### Adjusting the biaxial strain in the (001) plane to reach a set maximum zone-centre phonon frequency without LO shift in Ba2NbInO6 (P4/mmm)

Using SevenNet-l3i5 in SevenNet 0.13.0, we determined the biaxial strain in the (001) plane required for the maximum zone-centre phonon frequency without LO shift of Ba2NbInO6 (P4/mmm) to equal 725.59 cm⁻¹ within 2.00 cm⁻¹. Runs are available at 0, +1, +2 and +3 % and at no other settings.

At 0 %, the initial run gave a value of 712.17 cm⁻¹. The result at the limiting setting was too low, which left a single direction open for the search. The value obtained with +2 % was 739.55 cm⁻¹.

From a linear estimate through the last two runs, the target should be reached at roughly +1.0 %. At +1 %, the closest accessible setting, the value was 726.27 cm⁻¹. The result is within the tolerance, and no further runs were needed. In total the search took three runs.

The table below lists all runs described above in the order in which they were carried out.

| strain (%) | max. phonon at Γ, no LO shift (cm⁻¹) |
|---|---|
| 0 | 712.17 |
| 2 | 739.55 |
| 1 | 726.27 |